Finding the biaxial strain in its plane that gives C (single layer) a chosen minimum optical phonon frequency

At which biaxial strain in its plane does the minimum optical phonon frequency of C (single layer) come to 494.33 cm⁻¹? The tolerance is 10.00 cm⁻¹. To answer this, I ran CHGNet 0.3.0 calculations in the chgnet package. The set of possible settings is -2.4, -1.2, 0, +1.2 and +2.4 %, and no others can be run.

The search begins at −2.4 %. Here the result is 292.93 cm⁻¹. The first result, taken at the outermost setting, was under the target. The search can only move one way from there, so −1.2 % followed, giving 398.49 cm⁻¹.

Following a straight line through the last two points, the target lies near −0.1 %. The next run is therefore at 0 %. It gives 451.29 cm⁻¹. A linear estimate from the last two runs puts the target near +1.0 %. The closest setting I can use is +1.2 %. The result there is 488.23 cm⁻¹. This is within the tolerance. The search is complete.